We search for the thickness of a film with (11-20) faces that brings the mean nearest-neighbour distance of CsIBr2 (R-3m) to 2.9772 Å. The tolerance is 0.0004 Å. All runs use r2SCAN in the unnamed code. We can run at 6.4, 9.6, 12.8 and 16.1 Å. No other settings are possible.

The search begins with a run at 12.8 Å, which gives 2.9781 Å. This lies above the target. A second run at 9.6 Å should show which way to go. It yields 2.9772 Å. This falls within the tolerance of the target value, 2.9772 Å. The search ends after two runs.